We now ask at which biaxial strain in the (0001) plane the mean nearest-neighbour distance of MgZn (P6_3/mmc) reaches 2.7535 Å, to within 0.0030 Å, and we answer this with calculations using PBEsol in VASP 6.6.1. The only settings at which we can run the calculation are -2, -1, 0, +1 and +2 %.

Starting at 0 %, we obtain 2.7412 Å. So far the result is too low. Physics tells us that stretching a crystal usually moves its atoms apart, and following that hint we move to +1 %, where the value comes out at 2.7551 Å. That falls within the tolerance, so no further runs are needed, and the search is complete after two runs.